## Band gap of MgZnSi2N4 (P2_1) as a function of strain along [001] under uniaxial stress

The strain along [001] under uniaxial stress at which the band gap of MgZnSi2N4 (P2_1) reaches 3.79 eV, within 0.01 eV, is sought by calculations with LDA in CP2K. The crystal structures had been relaxed beforehand with PBE. The available settings are limited to -4.5, -3, -1.5 and 0 %.

The initial calculation is performed at 0 % and yields 3.55 eV. The first run was made at one end of the available settings, and its value was too low. Only settings on one side remain, so -1.5 % was run next. It gave 3.64 eV. From a straight line through the two most recent results, the target is expected near -4.0 %. At -4.5 %, the closest available setting, 3.78 eV is obtained. The tolerance is met, and the search is concluded after three runs.